This workflow searches 10 crystals of space group Cm for one whose mean nearest-neighbour distance equals 2.25 Å to within 0.03 Å, calculating candidates one after another with LDA in CP2K. For all candidates the mean atomic mass is known in advance, as the following table shows.

```json
[
  {"candidate": "AlGa2In2As3P2", "mean atomic mass (u)": 68},
  {"candidate": "SiGe", "mean atomic mass (u)": 50},
  {"candidate": "AlGa2InO6", "mean atomic mass (u)": 38},
  {"candidate": "GaIn5As3N3", "mean atomic mass (u)": 76},
  {"candidate": "Al5InAs2N4", "mean atomic mass (u)": 38},
  {"candidate": "Ge2Bi2Te3Se2", "mean atomic mass (u)": 123},
  {"candidate": "Sc3BiTe5Se", "mean atomic mass (u)": 106},
  {"candidate": "Si3Sn2C3", "mean atomic mass (u)": 45},
  {"candidate": "AlGa2InSe6", "mean atomic mass (u)": 76},
  {"candidate": "Cd3Hg2Te3S2", "mean atomic mass (u)": 119}
]
```

For crystals of space group Cm, a higher mean atomic mass has mostly been found together with a larger mean nearest-neighbour distance in earlier results. The search uses this to decide which candidate to calculate next. For Cd3Hg2Te3S2, the first crystal calculated, the mean nearest-neighbour distance is 2.63 Å. This is too high, so the next candidate should have a lower mean atomic mass. The choice is GaIn5As3N3, whose mean atomic mass is 76 u, and it gives 2.23 Å. Since the result lies within the tolerance around the target of 2.25 Å, this crystal is the one sought, and the search is complete.